Question: which of 9 crystals of three elements reaches a mean nearest-neighbour distance of 2.7718 Å, within 0.0100 Å? I answer it one calculation at a time, with EAM in LAMMPS. Each candidate with its known mean atomic mass:

| candidate | mean atomic mass (u) |
|---|---|
| Al2CuPt (P-3m1) | 78 |
| Fe3Co3Ni2 (P2/m) | 58 |
| CoCuAg2 (Heusler) | 85 |
| Ti2TaW5 (I4/mmm) | 149 |
| Co3Ni4Cu (P4mm) | 59 |
| Co2NiPd2 (R3m) | 78 |
| Au3Pt3Mo2 (P4mm) | 171 |
| AuPd3Pt (Pmmn) | 142 |
| Fe3Ni4Pt (I4/mmm) | 75 |

Previous results for crystals of three elements link mean atomic mass and mean nearest-neighbour distance. Those with a higher mean atomic mass mostly have a larger mean nearest-neighbour distance, and I choose on that basis.

1. I start with Al2CuPt. Its mean nearest-neighbour distance comes out at 2.5502 Å.
2. Too low a result was obtained, and the next candidate, Ti2TaW5, was picked for its higher mean atomic mass of 149 u. Its result is 2.7756 Å.

This is the crystal I was looking for.